# Searching among crystals of space group P3m1 for a given mean nearest-neighbour distance

The task: find which of 10 crystals of space group P3m1 reaches a mean nearest-neighbour distance of 2.612 Å, within 0.030 Å, calculating one candidate at a time with MACE-MPA-0+D3(BJ) in MACE. The table lists the known mean atomic mass of every candidate.

| candidate | mean atomic mass (u) |
|---|---|
| Al2InP2N | 40.79 |
| MgZn3O4 | 35.56 |
| Li4I3Cl | 55.49 |
| ScAlSe3 | 61.77 |
| TiSn3Se5S3 | 74.59 |
| TiSn2Se3S3 | 68.71 |
| Zn2SbI | 94.86 |
| Al7InN8 | 25.98 |
| HfSnSe3S | 94.36 |
| W4Se3S5 | 94.38 |

In earlier results for crystals of space group P3m1, mean atomic mass and mean nearest-neighbour distance mostly rise together, a higher mean atomic mass coming with a larger mean nearest-neighbour distance. The next candidate is chosen accordingly. The search starts with ScAlSe3: 2.468 Å. Too low. Moving to a higher mean atomic mass, the next candidate is TiSn2Se3S3 (68.71 u), which yields 2.571 Å. A linear estimate from the last two results points to a mean atomic mass of about 71.47 u. The nearest remaining candidate is TiSn3Se5S3, at 74.59 u, which gives 2.608 Å. The search therefore ends here with the crystal sought.